### Crystals that contain tungsten: selection by density of states near the Fermi level

Which of 14 crystals that contain tungsten has a density of states near the Fermi level of 0.29 states/eV per atom, within 0.02 states/eV per atom? The density of states near the Fermi level is calculated for one candidate at a time with r2SCAN in the unnamed code.

The following table gives the known mean atomic mass of every candidate.

```
candidate,mean atomic mass (u)
YWO4 (Cmmm),56.1
ZrW2MoN2 (Amm2),97.1
AlNiWMo (F-43m),91.4
TiAlWC (P-3m1),67.7
TaWSi4 (P4/mmm),79.5
TiAgRuW (P4mm),110.2
Rh2WMo (P4/mmm),121.4
VWSi4 (P4/mmm),57.9
IrW (Cmmm),188.0
WMoN2 (Pmc2_1),77.0
W2C (Pnnm),126.6
HfTi2WSi4 (Pmm2),71.3
ZrWN2 (P-3m1),75.8
TiTaAlW (P4mm),109.9
```

Among crystals that contain tungsten, a higher mean atomic mass has mostly gone with a higher density of states near the Fermi level in earlier results, and the choice is guided by this.

Starting with TiAgRuW, one obtains 0.51 states/eV per atom. With the result above the target, VWSi4 follows, having a mean atomic mass of 57.9 u, which is lower. Its result is 0.29 states/eV per atom. The result falls within the tolerance of the target, so this is the crystal being sought.